Among 9 crystals that contain copper, one with a shear modulus of 42.4 GPa, within 1.0 GPa, is sought. Candidates are calculated one at a time with PET-MAD-S 1.6 in UPET. The volume per atom of each candidate, known from earlier calculations, is listed below.

\begin{tabular}{lr}
\hline
candidate & volume per atom (Å³) \\
\hline
CuAgSn (R-3m) & 19.25 \\
NaCuICl (P4/mmm) & 23.95 \\
NbCu (Cmcm) & 14.82 \\
BaCu2AsP (I4mm) & 19.98 \\
CdCu2GeS4 (Aem2) & 19.83 \\
InCuAsCl (I2\_12\_12\_1) & 24.42 \\
Al2CuIr (P4/mmm) & 13.24 \\
ZrZn2Cu4GeS8 (Amm2) & 19.19 \\
Cu2GeTe3 (Imm2) & 26.88 \\
\hline
\end{tabular}

Among crystals that contain copper, a larger volume per atom has mostly come with a lower shear modulus in earlier results, which guides the selection. First, CuAgSn is calculated, giving 22.0 GPa. Since the result is too low, NbCu is taken next, with its smaller volume per atom of 14.82 Å³. It gives 43.0 GPa. This crystal matches the target, and the search ends here.